**Screening crystals that contain nitrogen for a target density**

We look for a crystal with a density of 9.13 g/cm³, within 0.20 g/cm³, among 12 crystals that contain nitrogen. Each candidate is calculated separately with PET-MAD-S 1.6, using UPET 0.3.1. The mean atomic mass of each candidate is known beforehand and appears in the table below.

| candidate | mean atomic mass (u) |
|---|---|
| Al2GaN3 (Cmc2_1) | 28 |
| Zr4CN2 (I-4m2) | 58 |
| Y2AlInN4 (I-4m2) | 47 |
| ScGa4In3N8 (P1) | 49 |
| Hf2SiN4 (spinel) | 63 |
| Al2InN3 (Cc) | 35 |
| Mg2AsN3 (Cmc2_1) | 28 |
| Sc3In2N5 (R-3m) | 43 |
| CuCSN (P6_3mc) | 30 |
| Ta5VN6 (P-6) | 87 |
| ScAl3N4 (Pmm2) | 23 |
| ZnGeN2 (P3m1) | 42 |

The search is guided by a trend seen in earlier results for crystals that contain nitrogen, where a higher mean atomic mass mostly comes with a higher density.

The first calculation, for Al2InN3, yields a density of 4.90 g/cm³. To raise the value toward the target, we move to a higher mean atomic mass with Hf2SiN4, whose mean atomic mass is 63 u. Its result is 9.19 g/cm³. That value is close enough to the target of 9.13 g/cm³, so this crystal is the one sought.